# Finding the biaxial strain in the (001) plane at which AlGa3O6 (Cm) reaches a wanted mean nearest-neighbour distance

This search targets a mean nearest-neighbour distance of 1.8740 Å (within 0.0010 Å) for AlGa3O6 (Cm), varying the biaxial strain in the (001) plane. All runs use PBEsol in Quantum ESPRESSO 7.5. Runs can be performed at -3, -1.5, 0, +1.5 and +3 %, but not at any intermediate setting.

The first calculation, at 0 %, yields 1.8581 Å. The result so far is too low. Since stretching a crystal usually moves its atoms apart, we move to +3 %, which gives 1.8745 Å. This matches the target of 1.8740 Å within the tolerance, so the search ends.